## Setting the share of Ge replaced by Sb for a target distance to the site's neighbours in Ge3Sn2 (Cm)

We look for the share of Ge replaced by Sb that gives Ge3Sn2 (Cm) a distance to the site's neighbours of 2.7927 Å, within 0.0400 Å, using PET-OMat-S calculations in UPET. The available runs cover 0, 5.56, 8.33 and 16.67 % and nothing in between.

The search opens at 5.56 %, where the result is 2.8693 Å. That is too high, and a single run does not show which way to go, so a second run follows at 0 %. It gives 2.6740 Å. The search ends without a match. The target, 2.7927 Å, falls between the results for 0 % and 5.56 %, two adjacent settings, yet both miss it by more than the tolerance. The nearest result is 2.8693 Å, from 5.56 %. Drawing a straight line between the two results puts the target at roughly 3.4 %.